We seek the biaxial strain in the (010) plane at which Sc2SiGeO7 (Cm) has a volume per atom of 12.391 Å³, within 0.010 Å³. The answer comes from PBE calculations in Quantum ESPRESSO. The calculations can be done at 0, +0.8, +1.6 and +2.4 % only.

We start at +1.6 %. The result is 12.476 Å³.

The current result is too high. Because stretching a crystal usually gives it more volume, the search turned to +0.8 %, which gave 12.384 Å³. The result lies within the tolerance. No further runs are needed.